Target: a maximum zone-centre phonon frequency without LO shift of 586.3 cm⁻¹, within 10.0 cm⁻¹. Candidates: 13 crystals of space group P4mm. Method: PBE+D3(BJ) in the unnamed plane-wave code, one calculation at a time. The table gives the mean atomic mass, known for all candidates.

| candidate | mean atomic mass (u) |
|---|---|
| ZrZnBr2O2 | 58.1 |
| NaBiO2 | 66.0 |
| Ni2TeSe | 81.0 |
| ZrPbBr2O2 | 81.7 |
| GaCuO2 | 41.3 |
| Cu2TeS | 71.7 |
| MgSnO2 | 43.8 |
| MgGeO3 | 29.0 |
| KNbO3 | 36.0 |
| SrZrBr2O2 | 61.8 |
| LaBiI2O2 | 105.6 |
| CdSnO2 | 65.8 |
| KBiO2 | 70.0 |

Among crystals of space group P4mm, earlier results link the two properties. When the mean atomic mass is higher, the maximum zone-centre phonon frequency without LO shift is mostly lower. The choice follows this.

The first candidate is Ni2TeSe. Its maximum zone-centre phonon frequency without LO shift comes out at 256.9 cm⁻¹. Too low. Next comes a crystal with a lower mean atomic mass, MgGeO3 (29.0 u). Result: 753.8 cm⁻¹. The last two results define a straight line. It meets the target near a mean atomic mass of 46.5 u. Closest left: MgSnO2, at 43.8 u, giving 591.5 cm⁻¹. That is close enough to 586.3 cm⁻¹. This crystal is the answer.